# Finding the biaxial strain in the (0001) plane at which AlGaIn2O6 (R3) reaches a target band gap

Using SIESTA 5.4.2 with PBE+D3, the search determines the biaxial strain in the (0001) plane at which the band gap of AlGaIn2O6 (R3) equals 2.00 eV, within a tolerance of 0.01 eV. Structural relaxation was carried out earlier with PBE, and the relaxed structures served as input for these calculations. Runs are possible only at the following settings: -3, -2, -1 and 0 %.

A first calculation at 0 % yields 1.90 eV. With the starting setting at the edge of what is available and its result below the target, the search can only proceed in one direction. It moves to −2 %, where the calculation returns 2.09 eV. A linear estimate based on the last two runs gives about −1.1 %, and the run at the nearest available setting, −1 %, results in 2.00 eV. This result lies within the tolerance around the target of 2.00 eV, so the search stops here after three runs.